**Matching a target band gap within a set of crystals that contain selenium**

We have 11 crystals that contain selenium and want the one with a band gap of 1.483 eV, allowing 0.100 eV. The band gap is calculated with HSE06 in VASP for one candidate at a time. The crystal structures had been relaxed with r2SCAN before these calculations. We already know the mean atomic mass of all candidates. They are listed below.

```
candidate   structure  mean atomic mass (u)
BeCu2SnSe4        I-4                    71
Mg4TeSe3        P-43m                    58
HfSn3Se8        I-42m                    97
Mg8Te7Se         Pmm2                    73
Cu2SiSe3           Cc                    65
Zn2BeSe2S        Imm2                    55
Ge8Te4SeS3       R-3m                    79
HgSnSe           Cmme                   133
Bi2Se3           R-3m                   131
Zn4Te3Se        P-4m2                    90
MgZn2Se2S        Imm2                    58
```

Earlier results tell us something useful here: among crystals that contain selenium, the band gap is mostly smaller when the mean atomic mass is higher. The choice of candidates follows this trend.

Our first run is for HfSn3Se8, which gives 0.000 eV. We need a higher result, which points to a lower mean atomic mass. Cu2SiSe3, with 65 u, gives 1.426 eV. That is close enough to the target of 1.483 eV, so the search ends with this crystal after two runs.